We look among 11 crystals of space group Cmc2_1 that contain oxygen for one with a density of 8.9 g/cm³, within 0.1 g/cm³. The candidates are calculated one after the other with HSE06, using the unnamed code. The table below gives the mean atomic mass of each candidate, which is known in advance.

\begin{tabular}{lr}
\hline
candidate & mean atomic mass (u) \\
\hline
Ge2N2O & 37.85 \\
Ti2N2O & 27.95 \\
NbBiO4 & 60.98 \\
YTaO4 & 55.64 \\
LuTaO4 & 69.99 \\
MgZrTiO5 & 30.42 \\
Ge2Sb2O & 80.96 \\
Zn2GaNO2 & 41.08 \\
Ge2As2O & 62.22 \\
LaTaO4 & 63.98 \\
ScTaO4 & 48.32 \\
\hline
\end{tabular}

Among crystals of space group Cmc2_1 that contain oxygen, a higher mean atomic mass has mostly gone together with a higher density in earlier results, and this is used to choose among the candidates.

The search begins with YTaO4, for which the calculation gives 7.0 g/cm³. Since the value falls short of the target, the next candidate should have a higher mean atomic mass. This is LuTaO4, at 69.99 u, which yields 8.9 g/cm³. This crystal meets the requirement, and the search is complete.